Which of 9 crystals of space group R-3 has a minimum direct gap of 1.5 eV, within 0.1 eV? We calculate the minimum direct gap one candidate at a time with rSCAN in GPAW 26.7.0. All structures had been relaxed with r2SCAN prior to these calculations. The following table gives the known mean atomic mass of every candidate.

```
candidate  mean atomic mass (u)
TiZnBr6                      74
TiZnF6                       28
TiZnCl6                      41
Te                          128
Li2MoGeO6                    28
Mg3WO6                       35
Sr3WO6                       54
Ba3WO6                       69
Ca3WO6                       40
```

The choice of the next candidate follows a trend seen in earlier results for crystals of space group R-3: a higher mean atomic mass mostly accompanies a smaller minimum direct gap. The first candidate is Ca3WO6, with a minimum direct gap of 3.8 eV. Since the value lies above the target, we choose TiZnBr6, a crystal with a higher mean atomic mass (74 u). It returns 1.5 eV. This crystal meets the target of 1.5 eV within the tolerance, so the search stops here.